At what pressure does Cu3Au (Cu3Au type) reach a mean nearest-neighbour distance of 2.590 Å, within 0.003 Å? I worked it out with r2SCAN calculations in VASP. Keep in mind that I can only compute at 0, 4, 8, 12 and 16 GPa.

First I tried 16 GPa. That gives 2.574 Å. So far the value is too low. We know that pressure usually brings the atoms closer together, so the next setting I tried was 8 GPa. It gave 2.605 Å.

From a linear estimate on the last two runs, the target should be at about 11.9 GPa. I went with 12 GPa, the nearest option, and it gives 2.589 Å. Since this is within the tolerance, I ended the search here.